**The strain along [010] under uniaxial stress at which LiLa2RuO6 (P2_1/c) reaches a target uniaxial stress**

We look for the strain along [010] under uniaxial stress that brings the uniaxial stress of LiLa2RuO6 (P2_1/c) to -1.123 GPa within 0.100 GPa, using PBE in the unnamed code. Only -1.5, -0.75, +0.75 and +1.5 % are available as settings for the runs.

The search begins at -0.75 %, which gives -0.554 GPa.

We know that more stretching needs more tensile stress. With the current value too high, this points to -1.5 %, which yields -1.127 GPa.

That is close enough to the target -1.123 GPa, and the search ends. It takes two runs in total.